Solution: choosing among crystals that contain indium by bulk modulus

Out of 11 crystals that contain indium, we want the one with a bulk modulus of 57 GPa, within 5 GPa. Calculations use SevenNet-l3i5 in SevenNet 0.13.0 and treat one candidate at a time. Earlier calculations give the formation energy of each candidate, as listed in the table below.

```
candidate           formation energy (eV/atom)
Al2GaInSb2AsP (Cm)                      -0.259
GaInBAs3 (P3m1)                          0.053
In4TeSeO4 (Cmmm)                        -0.973
Ga2InBiO6 (R3)                          -1.542
Sc2InN3 (P-3m1)                         -1.204
AlGa2InO6 (P-3m1)                       -1.969
GaIn2BiO6 (R3)                          -1.475
AlInCdO4 (Imma)                         -1.917
Ga4In2Sb5P (Pm)                         -0.156
MgInHC (P4/mmm)                          0.525
GaInN2 (P3m1)                           -0.156
```

Earlier results for crystals that contain indium show that those with a higher formation energy mostly have a lower bulk modulus. We use this to decide which candidate to try next.

Starting with AlGa2InO6, we find a bulk modulus of 185 GPa. The value exceeds the target. Next is GaInBAs3, with a higher formation energy, namely 0.053 eV/atom. The calculation gives 57 GPa. We have found the crystal we were looking for, after two runs.